The task was to find the share of As replaced by P that brought the lattice parameter c of RbCd4As3 (R-3m) to 12.7473 Å, within 0.0070 Å. Each run was a PBE calculation done in SIESTA. We could only run calculations at 0, 16.7, 50, 83.3 and 100 %, so we limited the search to these settings.

At 100 %, the first calculation gave 12.5700 Å. We had started at one end of the range, and the result there was already too low. Because no setting lay further out on that side, the search could only continue in the other direction. The next run used 83.3 % and returned 12.6446 Å. From the last two points, a straight line gave about 60 % for the target. The nearest available setting was 50 %. It gave 12.6590 Å. We had moved the right way but not far enough. The next run, further on at 16.7 %, gave 12.7518 Å. This met the target of 12.7473 Å within the tolerance, so we stopped.